Screening crystals of space group P-4m2 for a target maximum zone-centre phonon frequency without LO shift

Which of 12 crystals of space group P-4m2 has a maximum zone-centre phonon frequency without LO shift of 249.20 cm⁻¹, within 30.00 cm⁻¹, is determined by calculating the maximum zone-centre phonon frequency without LO shift of one candidate at a time with PET-OMat-S in UPET.

For each candidate, the mean atomic mass is known in advance. The values are as follows.

| candidate | mean atomic mass (u) |
|---|---|
| Co2CuAuAs2 | 88.0 |
| Hf4TiSi2GeO16 | 47.8 |
| Zr2HfSiO8 | 43.1 |
| Li12ReMoN8 | 21.7 |
| CuAsTe2 | 98.4 |
| TiMoS4 | 45.3 |
| In2SbAs | 106.6 |
| ZrHfO4 | 55.6 |
| NbFeN2 | 44.2 |
| Hg4TeSeS2 | 134.1 |
| Sr3Sc3In2C2 | 65.1 |
| V3Ga2Ni3N2 | 49.6 |

Earlier results show that for crystals of space group P-4m2 the maximum zone-centre phonon frequency without LO shift is mostly lower when the mean atomic mass is higher. The choice of candidates follows this trend.

NbFeN2 is calculated first. Its maximum zone-centre phonon frequency without LO shift is 519.10 cm⁻¹. Since the value exceeds the target, the search moves to a higher mean atomic mass and takes Co2CuAuAs2 (88.0 u). Its result is 264.93 cm⁻¹. With this result the target of 249.20 cm⁻¹ is met within the tolerance, and the search among the crystals ends here.